Task: find the biaxial strain in the (0001) plane at which the density of Ti (hcp) reaches 4.561 g/cm³ within 0.009 g/cm³, using MEAM calculations in LAMMPS 22 Jul 2025. The available settings are -1.6, -0.8, 0, +0.8 and +1.6 %, and no others.

A first run at -1.6 % yields 4.604 g/cm³. Stretching a crystal usually lowers its density. With the value too high, the search moves to 0 %, which gives 4.514 g/cm³. A straight line through the last two runs reaches the target near -0.84 %. The nearest available setting, -0.8 %, gives 4.558 g/cm³. The result is close enough to 4.561 g/cm³, so the search is complete after three runs.